To find the biaxial strain in the (10-10) plane at which GaPd3BiS2 (R-3m) has a density of 8.098 g/cm³ (within 0.020 g/cm³), I ran SevenNet-l3i5 calculations in SevenNet. The set of possible settings is fixed: -3, -1.5, 0, +1.5 and +3 %.

A first calculation at 0 % returns 8.200 g/cm³. So far the value is too high. The next setting follows from the fact that stretching a crystal usually lowers its density, which points to +1.5 %. Its result is 8.095 g/cm³. With this result inside the tolerance, the search is complete after two runs. The runs, interpolated, place exactly 8.098 g/cm³ at around +1.46 %.